## Search among crystals of space group Pmmm for a target maximum zone-centre phonon frequency without LO shift

Among 9 crystals of space group Pmmm, a maximum zone-centre phonon frequency without LO shift of 411.9 cm⁻¹ (tolerance 10.0 cm⁻¹) is sought. Each candidate is calculated in turn with PET-MAD-S 1.6 using UPET 0.3.1. From earlier calculations, the mean nearest-neighbour distance values are as follows.

| candidate | mean nearest-neighbour distance (Å) |
|---|---|
| W3GeO8 | 1.9327 |
| AgPtW3Mo3 | 2.7851 |
| ZnAl6Pd | 2.7147 |
| HfPb3F10 | 2.3244 |
| ZrTaSi2 | 2.6537 |
| Ca2Sn5Pb | 3.3403 |
| TiPb3F10 | 2.2678 |
| ZrVSi2 | 2.6531 |
| ZrPb3F10 | 2.3315 |

The choice follows a trend seen in earlier results for crystals of space group Pmmm: where the mean nearest-neighbour distance is larger, the maximum zone-centre phonon frequency without LO shift is mostly lower.

The search starts with TiPb3F10, which gives 515.0 cm⁻¹. To bring the value down, HfPb3F10 is taken next, with a larger mean nearest-neighbour distance of 2.3244 Å. It gives 522.9 cm⁻¹. With HfPb3F10, the result went the wrong way, so the mean nearest-neighbour distance is not all that counts. The search goes on from here. To bring the value down, ZrVSi2 is taken next, with a larger mean nearest-neighbour distance of 2.6531 Å. It gives 415.3 cm⁻¹. This crystal meets the criterion, so no further candidates are checked.